I want to find the share of C replaced by Si at which Nb2CO (Imm2) has a volume per atom of 12.99 Å³, within 0.10 Å³. For this I use r2SCAN in the unnamed plane-wave code. The runs I have available cover 0, 33.3, 66.7 and 100 % and nothing in between.

My first calculation is at 33.3 %. It gives 12.20 Å³.

So far the result is too low, but one point alone does not show the direction. At 66.7 % I obtain 13.01 Å³.

This is close enough to the target of 12.99 Å³, and the search ends after two runs.

For exactly 12.99 Å³, interpolation between the runs gives about 65.9 %.